Using LDA in CP2K, the pressure was adjusted from run to run to bring the lattice parameter a of Si13Ge (Cm) to 16.586 Å, within 0.004 Å. The available settings are limited to 0, 0.5, 1 and 1.5 GPa.

Run 1 is at 0 GPa and gives 16.643 Å.

The value so far is too high. Since pressure usually shortens the lattice parameters, the next run used 0.5 GPa, which gave 16.614 Å.

A straight line through the last two runs reaches the target at about 0.98 GPa. The nearest available setting is 1 GPa, which gives 16.586 Å.

That lies close enough to 16.586 Å, and the search stops after three runs.

The following table sets out each of these runs in turn, from first to last.

\begin{tabular}{lr}
\hline
pressure (GPa) & a (Å) \\
\hline
0 & 16.643 \\
0.5 & 16.614 \\
1 & 16.586 \\
\hline
\end{tabular}